### The pressure at which GaAlAs2 (P-4m2) reaches a target minimum direct gap

At which pressure does the minimum direct gap of GaAlAs2 (P-4m2) come to 1.032 eV? We accept results within 0.010 eV. The calculations use LDA in ABINIT 10.8.3. Before these calculations, the structures had been relaxed with a different method, PBEsol. The runs are limited to 0, 1, 2 and 3 GPa.

The first run is at 0 GPa. It gives 0.871 eV. The search started at one end of the range, and the result was too low. That leaves only the settings on one side. I chose 2 GPa for the next run. The result was 1.031 eV. This is within the tolerance of the target, so the search ends.